Search log for BaZr2PbO6 (Cm): which biaxial strain in the (100) plane gives a minimum direct gap of 5.36 eV, with a tolerance of 0.01 eV? Each point is an HSE06@PBE calculation in GPAW 26.7.0. For the structures, a prior PBEsol relaxation was used. Runs can be done at -2.25, -1.5, -0.75 and 0 % only.

Run 1, at 0 %, comes out at 5.11 eV. Since the opening run already used the extreme setting and fell short, the search can only move one way from here. Running −0.75 % next: 5.24 eV. Fitting a straight line to the last pair of runs points to about −1.44 %. At −1.5 %, the nearest setting on offer, the result is 5.35 eV. That is within tolerance, so the search stops here.